Calculations with r2SCAN in the unnamed code are used to find, among 10 crystals of space group P4/mmm, one whose bulk modulus is 224.1 GPa within 10.0 GPa. Candidates are taken one at a time. Values of the mean nearest-neighbour distance for all candidates, obtained in earlier calculations, are collected in the table below.

| candidate | mean nearest-neighbour distance (Å) |
|---|---|
| MgTiCo6C2 | 2.01 |
| YCd4AsO4 | 2.32 |
| Li5TiAs2N | 2.20 |
| GeSnPb2Se4 | 3.01 |
| AcLa | 3.85 |
| K2ICl | 3.38 |
| Ta2CuW | 2.74 |
| TaCrC2 | 2.17 |
| TaRhRu2 | 2.73 |
| Ge2SnPbSe4 | 2.95 |

Among crystals of space group P4/mmm, a larger mean nearest-neighbour distance has mostly gone with a lower bulk modulus in earlier results, and the choice of candidates is guided by this.

1. For Ge2SnPbSe4, the first candidate, the bulk modulus comes out at 55.4 GPa.
2. The value is too low. A crystal with a smaller mean nearest-neighbour distance is taken next, MgTiCo6C2 (2.01 Å), and gives 236.1 GPa.
3. On a straight line through the two latest results, the target corresponds to a mean nearest-neighbour distance of about 2.07 Å. Among the remaining candidates TaCrC2 is nearest, with 2.17 Å. Its value is 287.9 GPa.
4. The result for TaCrC2 moved away from the target, against the rule of thumb, so mean nearest-neighbour distance is not all that counts. The search continues. Since the result exceeds the target, TaRhRu2 is chosen next for its larger mean nearest-neighbour distance of 2.73 Å. Its value is 295.1 GPa.
5. With TaRhRu2 the result moves the wrong way, so the mean nearest-neighbour distance is only a rough guide. The search continues from here. Since the result exceeds the target, Ta2CuW is chosen next for its larger mean nearest-neighbour distance of 2.74 Å. Its value is 219.5 GPa.

The crystal sought has therefore been found, after five runs.